The question is which of 11 crystals of space group P3m1 has a bulk modulus of 34 GPa, to within 8 GPa. We answer it with PET-OMat-S calculations in UPET, one candidate at a time. Earlier calculations provide the mean nearest-neighbour distance for every candidate, as the following table shows.

| candidate | mean nearest-neighbour distance (Å) |
|---|---|
| Cd3HgSeS3 | 2.5896 |
| Ta3NbC2N2 | 2.0543 |
| GaInSb2 | 2.7466 |
| Fe6Si3SnPb2 | 2.4509 |
| HfMoSi2C4 | 1.9507 |
| AlGa3SbAs3 | 2.5187 |
| Zr2VCN2 | 2.2077 |
| Mn4Hg2SeS5 | 2.4789 |
| Al3Ga3Sb5P | 2.6133 |
| FeRhBiAs | 2.5715 |
| Cr2Mo2CN3 | 2.0915 |

The choice follows a trend from earlier results for crystals of space group P3m1: those with a larger mean nearest-neighbour distance mostly show a lower bulk modulus.

Starting with FeRhBiAs, we find a bulk modulus of 71 GPa. This is too high, so we turn to a crystal with a larger mean nearest-neighbour distance: GaInSb2, with 2.7466 Å, gives 39 GPa. With this result, the search finds the crystal that matches the target of 34 GPa.